Screening crystals that contain arsenic for a target minimum direct gap

To find which of 11 crystals that contain arsenic has a minimum direct gap of 1.485 eV within 0.060 eV, I calculated the minimum direct gap for one candidate at a time with r2SCAN in VASP.

For each candidate, the volume per atom is known from earlier work. The table lists them.

| candidate | structure | volume per atom (Å³) |
|---|---|---|
| CuAsF4 | R-3m | 11.98 |
| Al2InAs2P | I-4m2 | 23.70 |
| In5As4P | R3m | 27.93 |
| AlGaIn2AsP3 | Amm2 | 23.52 |
| Ga2AsP | R3m | 21.47 |
| Ga5As2P3 | C2 | 21.18 |
| GaIn5As6 | P31m | 27.45 |
| Ga4AsP3 | I-42m | 20.81 |
| ScAlGaInAs4 | Pm | 25.59 |
| Al8Ga2Sb5AsP4 | C2 | 24.90 |
| AlIn2AsP2 | Imm2 | 24.64 |

Among crystals that contain arsenic, a larger volume per atom has mostly gone together with a smaller minimum direct gap in earlier results, and we can use that to pick candidates.

Starting with AlGaIn2AsP3, the result is 1.151 eV. We are below the target, so I chose Ga4AsP3, which has a smaller volume per atom (20.81 Å³). The calculation gives 1.829 eV. A straight line through the last two results puts the target at a volume per atom of about 22.18 Å³. Of the remaining candidates, Ga2AsP comes nearest (21.47 Å³), and it gives 1.445 eV. So this crystal is the one, found after three runs.